The task is to find which of 11 crystals of four elements has a minimum direct gap of 0.820 eV, to within 0.200 eV. Calculations with r2SCAN+rVV10 in VASP 6.6.1 give the minimum direct gap of one candidate at a time.

For each candidate, earlier calculations already provide the mean nearest-neighbour distance. The following table summarises these values.

```
candidate   structure  mean nearest-neighbour distance (Å)
ZrHfSe2S2       P-3m1                                2.616
YAl4GaN6         P3m1                                1.920
Ga4TeSe2S        P3m1                                2.453
AlBSbAs          P3m1                                2.239
Mg2ZrSiO6          R3                                1.871
GeSnSb4Te8       C2/m                                3.008
Cs2CaH2Cl2     P4/mmm                                2.749
HfPtSe2S2        P3m1                                2.511
ScGeBi3Te7       P3m1                                3.000
WMo3Te6Se2       P3m1                                2.665
Li2SbPO6          R-3                                1.773
```

Earlier results for crystals of four elements show that those with a larger mean nearest-neighbour distance mostly have a smaller minimum direct gap, and this guides the choice of the next candidate.

The first candidate is HfPtSe2S2, and its minimum direct gap is 1.375 eV. Too high, so we pick a crystal with a larger mean nearest-neighbour distance. The choice is WMo3Te6Se2, at 2.665 Å, which gives 0.376 eV. The last two results, joined by a straight line, reach the target at a mean nearest-neighbour distance of about 2.597 Å. Next comes ZrHfSe2S2, the closest left at 2.616 Å, which gives 1.033 eV. No untried candidate has a mean nearest-neighbour distance between 2.616 Å and 2.665 Å, the range in which the results so far and the guiding rule place the wanted crystal. The search therefore ends here, after three runs. It comes closest to the target of 0.820 eV with ZrHfSe2S2, at 1.033 eV.